The question here is which of 10 crystals of space group P4/mmm has a maximum zone-centre phonon frequency without LO shift of 321.36 cm⁻¹, within 20.00 cm⁻¹. The maximum zone-centre phonon frequency without LO shift was calculated with PBEsol in VASP, for one candidate at a time. For all candidates, the mean atomic mass is already known. The values are given in the following table.

```
candidate  mean atomic mass (u)
ZrTaC2                    74.05
Ti4CN3                    30.69
Al2CoPt                   76.99
MgScHC                    20.57
TiNbRu2                   85.73
NiAg3                     95.58
CaZrSeO2                  48.45
Li2PdBr4                  62.85
NbGaPb2O6                 67.30
BaMg2Pb                   98.28
```

The choice is guided by earlier results for crystals of space group P4/mmm: those with a higher mean atomic mass mostly have a lower maximum zone-centre phonon frequency without LO shift.

For the first candidate, NbGaPb2O6, the calculation yields a maximum zone-centre phonon frequency without LO shift of 715.49 cm⁻¹.

Too high a value calls for a higher mean atomic mass. The next candidate is BaMg2Pb, at 98.28 u, and it gives 194.61 cm⁻¹.

From the last two results, a straight line suggests a mean atomic mass of about 90.74 u. The nearest candidate still available is NiAg3, with 95.58 u, and its result is 222.16 cm⁻¹.

This is too low, so the next candidate should have a lower mean atomic mass. We chose TiNbRu2, with a mean atomic mass of 85.73 u, which gives 298.03 cm⁻¹.

The linear estimate based on the last two results is a mean atomic mass of about 82.70 u. We therefore calculated Al2CoPt, whose mean atomic mass of 76.99 u is the closest among those left, and obtained 416.16 cm⁻¹.

Taken together, the results so far and the rule that guided the search place the wanted crystal at a mean atomic mass between 76.99 u and 85.73 u. None of the candidates not yet computed falls within this interval, so the search ends here. The closest result was obtained for TiNbRu2, at 298.03 cm⁻¹.